# A target refractive index among crystals with the cubic perovskite structure that contain fluorine

The task is to find, among 10 crystals with the cubic perovskite structure that contain fluorine, a crystal with a refractive index of 1.66, to within 0.01. Each candidate is calculated separately with PBE in Quantum ESPRESSO 7.5.

Earlier calculations give the band gap of each candidate. The table below lists these values.

\begin{tabular}{lr}
\hline
candidate & band gap (eV) \\
\hline
CaLiF3 & 6.49 \\
KMgF3 & 6.97 \\
CsMgF3 & 6.71 \\
CsSrF3 & 6.28 \\
CsCaF3 & 6.93 \\
MgAgF3 & 2.08 \\
RbZnF3 & 3.69 \\
RbCaF3 & 6.41 \\
NaZnF3 & 3.42 \\
CsHgF3 & 0.56 \\
\hline
\end{tabular}

In earlier results for crystals with the cubic perovskite structure that contain fluorine, crystals with a larger band gap mostly show a lower refractive index. The choice of candidate follows this trend.

We begin with CaLiF3. Its refractive index comes out as 1.55. The result falls short of the target. So we look for a smaller band gap and take RbZnF3, with 3.69 eV. Its result is 1.58. We are below the target, so the next crystal should have a smaller band gap. NaZnF3 fits, with 3.42 eV, and gives 1.50. For NaZnF3 the value went the wrong way, although the rule of thumb said otherwise. The band gap alone does not decide the outcome, and we continue. We are below the target, so the next crystal should have a smaller band gap. CsHgF3 fits, with 0.56 eV, and gives 1.81. Following the straight line through the last two results leads to a band gap near 1.94 eV. The best match left is MgAgF3, at 2.08 eV. Its value is 1.66. We are now within the tolerance, so this is the crystal the search was meant to find.